Screening densities of crystals that contain oxygen

Using SevenNet-0 in SevenNet, candidates from 12 crystals that contain oxygen are calculated one after the other until one has a density within 0.10 g/cm³ of 3.91 g/cm³. Below, each candidate with its mean atomic mass, which is known beforehand.

| candidate | structure | mean atomic mass (u) |
|---|---|---|
| TiCrO4 | Cmmm | 27.31 |
| HfTi2NbO8 | C222 | 41.26 |
| Lu2Zr2O7 | Fd-3m | 58.58 |
| Y2SO2 | P-3m1 | 48.37 |
| SrCaZr2O6 | I-42m | 40.61 |
| LaSiO | R-3m | 61.00 |
| HfGeO4 | P-4m2 | 52.52 |
| SrZrAl2O6 | I-42m | 32.88 |
| AlBiO4 | P-42_1m | 49.99 |
| MgZnO2 | P4/mmm | 30.42 |
| ScAlO3 | R3c | 23.99 |
| BaHfSO2 | P4/mmm | 75.98 |

Guiding the choice: in earlier results for crystals that contain oxygen, those with a higher mean atomic mass mostly had a higher density.

For BaHfSO2, the first candidate, the calculated density is 6.93 g/cm³. With the value too high, SrCaZr2O6 comes next for its lower mean atomic mass of 40.61 u, and it gives 4.83 g/cm³. The two most recent results, joined by a straight line, point to a mean atomic mass of roughly 25.11 u. ScAlO3, with 23.99 u, is the nearest remaining candidate, and its calculation gave 3.96 g/cm³. That matches the target within tolerance, and the search ends with this crystal.